For Ba3TiAl2O8 (Cm), we search for the biaxial strain in the (001) plane that yields a minimum direct gap of 2.789 eV within 0.005 eV, running r2SCAN calculations in Quantum ESPRESSO 7.5. The crystal structures rest on a relaxation with PBEsol, carried out before the present calculations. We restrict the runs to -1, -0.5, 0, +0.5 and +1 %, and no intermediate settings are computed.

A first run at 0 % returns 2.812 eV.

The first value is too high, but the way down is not yet clear. A run at -0.5 % gives 2.787 eV.

With this result inside the tolerance, the search concludes.

An interpolation between the runs locates exactly 2.789 eV near -0.460 %.